Selecting bismuth-doped crystals by substitution energy

Among 8 bismuth-doped crystals, the one sought has a substitution energy of 1.6 eV, allowing 0.2 eV. Its substitution energy is obtained candidate by candidate with PET-OMat-S in UPET.

Below, the distance to the site's neighbours of each candidate is given as found in earlier calculations.

<table>
<tr><th>candidate</th><th>crystal structure</th><th>defect</th><th>mean distance to neighbours (Å)</th></tr>
<tr><td>FeSb3</td><td>Im-3</td><td>Bi-doped, cell of 32 atoms</td><td>2.62</td></tr>
<tr><td>Ni8Si3Ge5</td><td>Pm</td><td>Bi-doped, cell of 32 atoms</td><td>2.61</td></tr>
<tr><td>TaNO</td><td>C2/m</td><td>Bi-doped, cell of 48 atoms</td><td>2.24</td></tr>
<tr><td>MgCu3Se2S2</td><td>P3m1</td><td>Bi-doped, cell of 32 atoms</td><td>2.67</td></tr>
<tr><td>SnPb3TeSe3</td><td>Cm</td><td>Bi-doped, cell of 32 atoms</td><td>3.17</td></tr>
<tr><td>MgSnSb2</td><td>R3m</td><td>Bi-doped, cell of 28 atoms</td><td>3.05</td></tr>
<tr><td>Mg2TiGeO6</td><td>R3</td><td>Bi-doped, cell of 40 atoms</td><td>2.33</td></tr>
<tr><td>SiGe5N8</td><td>I-4</td><td>Bi-doped, cell of 28 atoms</td><td>2.17</td></tr>
</table>

For bismuth-doped crystals, earlier results show that the substitution energy is mostly lower where the distance to the site's neighbours is larger. This rule guides which candidate comes next.

The first candidate is Bi-doped FeSb3, with a substitution energy of 0.4 eV. With the result too low, Bi-doped Mg2TiGeO6 is chosen for its smaller distance to the site's neighbours of 2.33 Å. It returns 5.0 eV. A straight line through the last two results puts the target at a distance to the site's neighbours of about 2.54 Å. Of the remaining candidates, Bi-doped Ni8Si3Ge5 comes nearest (2.61 Å) and gives 1.6 eV. The search ends here, since this crystal meets the target of 1.6 eV.